**CdO (rock salt): finding the strain along [001] under uniaxial stress that gives the wanted volume per atom**

At which strain along [001] under uniaxial stress does the volume per atom of CdO (rock salt) reach 13.03 Å³, within 0.01 Å³? I answered this with PBEsol calculations in Quantum ESPRESSO. The only settings available for runs are 0, +0.75, +1.5 and +2.25 %.

At +2.25 % the result is 13.11 Å³.
The result so far is too high. Since stretching a crystal usually gives it more volume, I moved to +1.5 %, which gives 13.07 Å³.
From a linear estimate over the last two runs, the target should be near +0.75 %. The nearest setting I can use is +0.75 %: 13.03 Å³.
This meets the target of 13.03 Å³ within the tolerance, and I stopped after three runs.